The task is to find, among 11 crystals of space group I-4m2, one whose maximum zone-centre phonon frequency without LO shift is 371 cm⁻¹ within 30 cm⁻¹. Candidates are calculated one by one with SevenNet-l3i5, using SevenNet. As a starting point, the bulk modulus of each candidate is taken from earlier calculations and shown in the table.

| candidate | bulk modulus (GPa) |
|---|---|
| Hg5Te4Se | 35.26 |
| GdPdRuSi2 | 144.67 |
| LaTaSi2O8 | 171.63 |
| LaTi2TaO8 | 154.78 |
| Ge4Sn | 55.77 |
| Hf2SiSnO8 | 195.52 |
| HfVNiSi2 | 168.20 |
| ScTaSi2O8 | 229.89 |
| Si2Sn3C | 63.43 |
| YTaSi2O8 | 206.48 |
| ZrSi2SnO8 | 194.35 |

For crystals of space group I-4m2, earlier results link a higher bulk modulus to a higher maximum zone-centre phonon frequency without LO shift in most cases. The choice of the next candidate follows this rule.

We begin with ScTaSi2O8, which gives 1008 cm⁻¹.

The result lies above the target. The next candidate therefore has a lower bulk modulus, namely GdPdRuSi2 at 144.67 GPa, and gives 384 cm⁻¹.

That matches the target of 371 cm⁻¹ within the tolerance, so this is the crystal that was looked for.